A density of states near the Fermi level of 0.098 states/eV per atom, within 0.009 states/eV per atom, is sought among 9 crystals of space group P-6m2, calculating the candidates one by one with OFR2 in VASP. The crystal structures had been relaxed beforehand with r2SCAN.

Each candidate's mean atomic mass, known beforehand, is given below.

```json
[
  {"candidate": "Ti4InSnC2", "mean atomic mass (u)": 56.13},
  {"candidate": "Ti4InGeC2", "mean atomic mass (u)": 50.37},
  {"candidate": "CoCu7", "mean atomic mass (u)": 62.97},
  {"candidate": "Ti4AlInC2", "mean atomic mass (u)": 44.66},
  {"candidate": "TiCu7", "mean atomic mass (u)": 61.59},
  {"candidate": "MgTi4InC2", "mean atomic mass (u)": 44.33},
  {"candidate": "Ba2CuAuAs2", "mean atomic mass (u)": 114.17},
  {"candidate": "Cu7Au", "mean atomic mass (u)": 80.22},
  {"candidate": "Cu7Ag", "mean atomic mass (u)": 69.09}
]
```

For crystals of space group P-6m2, earlier results show that a higher mean atomic mass mostly goes with a lower density of states near the Fermi level, and this guides the choice.

The first candidate is Ti4InGeC2, with a density of states near the Fermi level of 0.413 states/eV per atom. Too high. Moving to a higher mean atomic mass, the next candidate is Ba2CuAuAs2 (114.17 u), which gives 0.097 states/eV per atom. This is the crystal in question, and no further candidates need be examined.